Which of 13 single layers has an electron affinity of 5.650 eV, within 0.060 eV? To answer this, we run rVV10 calculations in VASP, one candidate at a time. The calculations use crystal structures that we relax beforehand with PBE+D3(BJ). Earlier calculations supply the band gap for all candidates, and I list them here.

| candidate | band gap (eV) |
|---|---|
| AuI | 1.651 |
| MoSe2 | 1.570 |
| HfSe2 | 0.500 |
| ZnCd3Se4 | 1.851 |
| GaInSe2 | 1.626 |
| Bi3SbTe6 | 0.885 |
| GeSnSe4 | 0.151 |
| Sn3Se2S4 | 0.893 |
| HfBrN | 2.201 |
| Hf2SeS3 | 0.834 |
| GaInSeS | 1.224 |
| MoS2 | 1.798 |
| Hf3SeS5 | 0.962 |

The choice follows a trend from earlier results. In single layers, the electron affinity is mostly smaller when the band gap is larger.

Our first calculation treats MoSe2 and gives an electron affinity of 3.841 eV. This is below the target, so we pick a crystal with a smaller band gap next: GeSnSe4, with a band gap of 0.151 eV. It gives 5.647 eV. The result falls within the tolerance, so this is the crystal the search is after.